Using GPAW with PBEsol, I determine at which biaxial strain in the (001) plane the volume per atom of Si2GeSnO8 (P2/m) is 9.254 Å³, to within 0.010 Å³. The protocol allows runs at -0.75, 0, +0.75 and +1.5 % and at no other settings.

Run 1 is at 0 %. It gives 9.312 Å³. The last run left the value too high. Given that stretching a crystal usually gives it more volume, the next setting should be -0.75 %. With it I get 9.249 Å³. This is close enough to 9.254 Å³, so no further run is needed. Interpolating between the runs, I would expect exactly 9.254 Å³ at about -0.690 %.